Which pressure gives La2AlFeO6 (P4/mmm) a lattice parameter a of 3.8022 Å? We accept results within 0.0020 Å. The calculations use VASP with PBE. The available settings are 0, 1.5, 3, 4.5 and 6 GPa. Runs at any other setting are not possible.

The first run, at 0 GPa, gives 3.8215 Å.
From physics we know that pressure usually shortens the lattice parameters. The current value is too high, so we move to 1.5 GPa. The result is 3.8119 Å.
Fit a straight line to the last two points. It predicts the target at about 3.0 GPa. So we try 3 GPa, which gives 3.8027 Å.
This meets the target. The search is over after three runs.